Target: a band gap of 5.154 eV, within 0.090 eV, among 9 crystals that contain lithium. Each candidate is calculated separately with mBJ in VASP. The calculations used structures previously relaxed with LDA. For all candidates the mean atomic mass is available in advance, as listed below.

| candidate | structure | mean atomic mass (u) |
|---|---|---|
| LiNO3 | R-3c | 14 |
| LiAlTe2 | R-3m | 72 |
| Li2TaVO6 | R3 | 34 |
| Li2MnO3 | C2/m | 19 |
| LiAgS | Cmcm | 49 |
| Na3LiS4 | P-3m1 | 26 |
| Li2TeO3 | Cc | 32 |
| LiGaO2 | P4/mmm | 27 |
| Li2TaNbO6 | R3 | 38 |

Trend for crystals that contain lithium from earlier results: higher mean atomic mass, mostly smaller band gap. The search follows this trend. Run 1: Li2TeO3, band gap 3.676 eV. The value is below the target. The next candidate, LiNO3, has a lower mean atomic mass (14 u) and gives 5.167 eV. This meets the target within the tolerance, and the search among the crystals ends here.